The task is to pick from 9 crystals of two elements one whose maximum zone-centre phonon frequency without LO shift is 543.4 cm⁻¹, to within 10.0 cm⁻¹. I run rVV10 calculations in Quantum ESPRESSO for one candidate after another.

For each candidate I already know the mean nearest-neighbour distance from earlier calculations:

```json
[
  {"candidate": "PtO2", "structure": "CdI2 type", "mean nearest-neighbour distance (Å)": 2.070},
  {"candidate": "PbO", "structure": "P4/nmm", "mean nearest-neighbour distance (Å)": 2.361},
  {"candidate": "ZnCu", "structure": "CsCl type", "mean nearest-neighbour distance (Å)": 2.579},
  {"candidate": "InP", "structure": "zinc blende", "mean nearest-neighbour distance (Å)": 2.583},
  {"candidate": "PbS", "structure": "rock salt", "mean nearest-neighbour distance (Å)": 3.003},
  {"candidate": "ZnAg", "structure": "CsCl type", "mean nearest-neighbour distance (Å)": 2.776},
  {"candidate": "WTe2", "structure": "R3m", "mean nearest-neighbour distance (Å)": 2.766},
  {"candidate": "MoTe2", "structure": "P6_3/mmc", "mean nearest-neighbour distance (Å)": 2.775},
  {"candidate": "TiS2", "structure": "P6_3/mmc", "mean nearest-neighbour distance (Å)": 2.464}
]
```

Among crystals of two elements, a larger mean nearest-neighbour distance has mostly gone with a lower maximum zone-centre phonon frequency without LO shift in earlier results, and this guides my choice. I start with WTe2, whose maximum zone-centre phonon frequency without LO shift comes out as 228.0 cm⁻¹. Since that falls short, I pick PtO2, with the smaller mean nearest-neighbour distance of 2.070 Å. Its result is 537.9 cm⁻¹. This crystal meets the requirement, and the search ends.